At which biaxial strain in the (10-10) plane does the density of PtS2 (CdI2 type) reach 7.408 g/cm³? We allow a tolerance of 0.040 g/cm³ and find the answer with r2SCAN+D3(BJ) calculations in the unnamed code. Only the following settings are open to us for calculations: -3, -1.5, 0, +1.5 and +3 %. Any answer must come from one of these.

As a starting point we choose 0 %, and the calculation gives 7.744 g/cm³. Let us use what we know from physics. The current value is too high, and stretching a crystal usually lowers its density. That points us toward +1.5 %, and the calculation gives 7.572 g/cm³. A linear estimate from the last two runs puts the target at about +2.9 %. The nearest setting we can use is +3 %, which gives 7.405 g/cm³. This is close enough to the target of 7.408 g/cm³, so the search ends after three runs.